## Screening crystals of space group P2/m for a target shear modulus

Among 13 crystals of space group P2/m, we want one with a shear modulus of 23.75 GPa, accepting a deviation of up to 5.00 GPa. The candidates are run one by one with PET-MAD-S 1.6 in UPET. We start from the volume per atom of each candidate, which earlier calculations provide:

```
candidate   volume per atom (Å³)
Na2LiAs3S6                 18.19
Ta2Mo2CN                   12.90
SrLuAl4Ge4                 21.46
ZrHfRu2N4                  10.57
YAl2InN4                   10.84
Nb6CN5                     10.96
In3SbAs2                   24.74
Co2NiPbO4                  10.84
Sn4Te2SeS                  29.17
ZrNbMo2                    17.71
YSc2Al3N6                  10.92
CuAu3Sn4                   21.90
Ta2WMoCN                   12.90
```

Earlier results for crystals of space group P2/m show that those with a larger volume per atom mostly have a lower shear modulus. We use this to guide the choice of candidates.

For the first candidate, Ta2Mo2CN, the result is 82.65 GPa. Since the value is too high, we picked SrLuAl4Ge4, which has a larger volume per atom of 21.46 Å³. The result is 37.41 GPa. A linear estimate from the two most recent results gives a volume per atom of about 24.04 Å³. The nearest remaining crystal is In3SbAs2, with 24.74 Å³, and it gives 30.01 GPa. From a linear estimate through the last two points, the target corresponds to a volume per atom near 27.51 Å³. The closest candidate left is Sn4Te2SeS, at 29.17 Å³, which yields 23.06 GPa. This is within the tolerance, so this crystal is the one sought.